Setting the mean nearest-neighbour distance of Si4GeC3 (Cm) by adjusting the strain along [100] under uniaxial stress

The mean nearest-neighbour distance of Si4GeC3 (Cm) depends on the strain along [100] under uniaxial stress, and the task is to find the setting at which it equals 1.9433 Å within 0.0009 Å. All calculations use PBEsol in VASP 6.6.1. The calculations are possible at the settings -4.5, -3, -1.5 and 0 % and at no others.

The search begins at -1.5 %, where the result is 1.9502 Å.
Stretching a crystal usually moves its atoms apart, as is known from physics. With the current value too high, this fixes the side on which the next setting lies, and -4.5 % was therefore run. Its result was 1.9387 Å.
By a linear estimate from the two most recent runs, the target lies at about -3.3 %. The calculation at the nearest available setting, -3 %, gives 1.9438 Å.
With this result the target of 1.9433 Å is met within the tolerance, and the search ends.

All runs described in this section appear in the following table, listed in the sequence in which they were made.

| strain (%) | mean nearest-neighbour distance (Å) |
|---|---|
| -1.5 | 1.9502 |
| -4.5 | 1.9387 |
| -3 | 1.9438 |